We searched among 9 crystals that contain oxygen for one with a band gap of 3.749 eV, within 0.200 eV, calculating the band gap with DD-r2SCANH in VASP for one candidate at a time. All calculations were performed on structures that had previously been relaxed with PBEsol.

Each candidate's mean atomic mass was known beforehand and is given in the table below.

```
candidate          mean atomic mass (u)
LiTaO2 (P6_3/mmc)                  55.0
Li3BiO4 (I-42m)                    36.7
Li3PO4 (I-42m)                     14.5
BaSnO3 (R-3c)                      60.8
Mg2GeO4 (spinel)                   26.5
BaTiO3 (Amm2)                      46.6
Li3VO4 (I-42m)                     17.0
NaTaO2 (P6_3/mmc)                  59.0
PbTiO3 (Amm2)                      60.6
```

Earlier results for crystals that contain oxygen link a higher mean atomic mass to a smaller band gap in most cases, and this tendency served as a guide in choosing among them.

The first candidate, Li3PO4, gives a band gap of 10.340 eV. As the value lies above the target, the search continued with BaSnO3, which has a higher mean atomic mass of 60.8 u and gives 3.709 eV. This crystal is therefore the one sought, and the search ended after two runs.